Finding the strain along [110] under uniaxial stress that gives ScSe (rock salt) the volume per atom we want

For ScSe (rock salt), we look for the strain along [110] under uniaxial stress that brings the volume per atom to 20.40 Å³, within 0.01 Å³. Each run uses r2SCAN in the unnamed plane-wave code. Here the calculations cover -0.75, 0, +0.75 and +1.5 % and no other settings.

The first run, at 0 %, gives 20.34 Å³. Right now we are too low. Here the physics helps: stretching a crystal usually gives it more volume. That points us to +0.75 %, which gives 20.40 Å³. We now hit 20.40 Å³ within the tolerance, which finishes the search after two runs.